## A search over pressure for a target lattice parameter a of WMo2C3 (P-6m2)

We want to find the pressure at which the lattice parameter a of WMo2C3 (P-6m2) reaches 2.8703 Å, within 0.0010 Å. To answer this, we run calculations with PBEsol in the unnamed plane-wave code. We can only run the calculations at 0, 3, 6 and 9 GPa.

The search starts at 0 GPa, where the result is 2.8935 Å.

So far the result is too high. We know that pressure usually shortens the lattice parameters. This points to 3 GPa, which yields 2.8854 Å.

Drawing a straight line through the last two results, we place the target at about 8.6 GPa. At 9 GPa, the nearest setting we can use, the result is 2.8699 Å.

The search stops here, with three runs in total, because this value matches 2.8703 Å closely enough.